This record addresses the following question: at which strain along [110] under uniaxial stress does the volume per atom of CsSnBr3 (cubic perovskite) reach 41.354 Å³, within 0.020 Å³? The answer is determined by calculations with PET-OMat-S in UPET. Results exist for the settings -2, -1, 0, +1 and +2 % only. Intermediate settings were not computed.

A first calculation at 0 % gives 41.113 Å³. As stretching a crystal usually gives it more volume, and the value obtained so far was too low, the search continued with +2 %. The result was 41.351 Å³. This value lies within the tolerance of the target, and the search stops after two runs.